Among 8 crystals of space group R3m that contain bismuth, the target is a shear modulus of 9 GPa to within 1 GPa. Calculations use PET-MAD-S 1.6 in UPET 0.3.1 and treat one candidate at a time.

The candidates and their formation energies, as obtained in earlier calculations, are as follows.

```
candidate   formation energy (eV/atom)
NaBiSeS                        -0.8802
HgSnBi2                         0.1231
Bi7As                           0.0084
Al8Bi4AsP3                     -0.2272
In5BiSb3P                      -0.1929
ZnSnBi2                         0.0496
TlBiTeSe                       -0.4514
GaInBiSb                       -0.1098
```

Among crystals of space group R3m that contain bismuth, a higher formation energy has mostly gone with a lower shear modulus in earlier results, and the search uses this as a guide.

For Bi7As, the first candidate, the shear modulus comes out at 13 GPa. That is too high, so a crystal with a higher formation energy comes next: HgSnBi2, with a formation energy of 0.1231 eV/atom. It gives 9 GPa. This value matches the target of 9 GPa within the tolerance, so the search ends with this crystal.